Screening crystals that contain fluorine for a prescribed band gap

We search 8 crystals that contain fluorine for a band gap of 2.31 eV, allowing a tolerance of 0.30 eV. Each candidate is treated individually with ABINIT at the G0W0@PBE level. The geometries used here were obtained from an earlier relaxation with r2SCAN. The candidates and their known mean atomic mass are listed as follows.

| candidate | structure | mean atomic mass (u) |
|---|---|---|
| MgF2 | fluorite | 20.77 |
| Y2PF3 | Cmmm | 44.30 |
| CdF2 | fluorite | 50.14 |
| ZnF2 | rutile | 34.46 |
| ZnF2 | fluorite | 34.46 |
| KF | rock salt | 29.05 |
| HgF2 | fluorite | 79.53 |
| NaF | rock salt | 20.99 |

As earlier results for crystals that contain fluorine show, candidates whose mean atomic mass is higher usually have a band gap that is smaller. The search is steered by this trend.

Calculation of the band gap of ZnF2 (rutile), the first candidate, gives 6.81 eV. The result being too high, the search proceeds to CdF2, whose mean atomic mass of 50.14 u is higher. It returns 5.60 eV. The value lies above the target. The next candidate, HgF2, has a higher mean atomic mass of 79.53 u and gives 2.44 eV. This crystal is therefore the one sought, and the search ends after three runs.